Control of in-plane stress in Ti4Al3CoCu8 (P4/mmm) by biaxial strain in the (001) plane

In this example, runs with PET-OMat-S in UPET 0.3.1 are made at different settings of biaxial strain in the (001) plane until the in-plane stress of Ti4Al3CoCu8 (P4/mmm) lies within 0.070 GPa of 0.406 GPa. Runs can be carried out at -1.6, -0.8, +0.8 and +1.6 %, and at no other setting.

The search starts at +1.6 %. The result there is 0.724 GPa. So far the value is too high. It is known that more stretching needs more tensile stress. The search therefore moves to -0.8 %, with the result -0.394 GPa. From a linear estimate based on the last two runs, the target should be reached at roughly +0.92 %. The nearest available setting is +0.8 %, so the next run is made there. It gives 0.377 GPa. This is within the tolerance, so the search ends.